We look among 12 crystals that contain cadmium for a formation energy of -0.5474 eV/atom within 0.0600 eV/atom, calculating one candidate after another with WC in SIESTA.

Each candidate's mean atomic mass is known beforehand and given below.

```
candidate	mean atomic mass (u)
Cd2Re2O7 (Fd-3m)	64.48
MgZn2CdSe4 (P-42m)	72.92
Zn3CdSe4 (Cm)	78.05
Mg5Cd3S8 (P222)	44.70
Mg2Zn3Cd3O8 (Pm)	44.37
Cd2Rh (P4/mmm)	109.24
CdSiO3 (R32)	37.70
ZnCd2HgS4 (Cm)	77.38
ZnCdSn2O6 (R3)	51.12
CdNi4Ge (P-6m2)	69.97
CdNiSb4 (P2_1/c)	109.69
ScCdS2Cl (P2/m)	51.39
```

Earlier results for crystals that contain cadmium show that those with a higher mean atomic mass mostly have a higher formation energy. This guides the choice. The first candidate is ScCdS2Cl, with a formation energy of -1.2423 eV/atom. Below the target, so a higher mean atomic mass is needed: ZnCd2HgS4, at 77.38 u, gives -0.6748 eV/atom. The last two results, joined by a straight line, point to a mean atomic mass near 83.21 u. Zn3CdSe4, at 78.05 u, comes nearest and gives -0.5808 eV/atom. This matches -0.5474 eV/atom within the tolerance, so this crystal is the one looked for.